Which biaxial strain in the (001) plane gives the volume per atom we want for Ti2NbWO8 (Pm)

This search looks for the biaxial strain in the (001) plane at which the volume per atom of Ti2NbWO8 (Pm) hits 11.40 Å³ to within 0.01 Å³, using PET-OMat-S as implemented in UPET 0.3.1. The setup allows runs at -1.5, -1, -0.5 and 0 % and at nothing in between.

A first calculation at 0 % yields 11.53 Å³. The current result is too high. It helps to recall that stretching a crystal usually gives it more volume. Following that, we moved to -1 %, with a result of 11.44 Å³. From the last two runs, a straight line predicts the target at roughly -1.44 %. The nearest setting on offer is -1.5 %. It yields 11.40 Å³. That is close enough to 11.40 Å³ to count, so the search ends after three runs.